At which share of Ti replaced by Sn does the mean nearest-neighbour distance of Ti3GeO8 (R3m) equal 1.78 Å, within 0.01 Å? Calculations with rigid-ion Morse in LAMMPS settle it. Settings are fixed in advance. They are 0, 33.3, 66.7 and 100 %, and runs are possible at these only.

A first calculation at 33.3 % gives 1.76 Å.

The value is below the target. One run does not show which way to go. So a second run is made at 100 %, giving 1.83 Å.

The last two runs define a straight line. It meets the target near 52 %. The run is made at 66.7 %, the nearest setting, and gives 1.78 Å.

This lies within the tolerance. The search took three runs.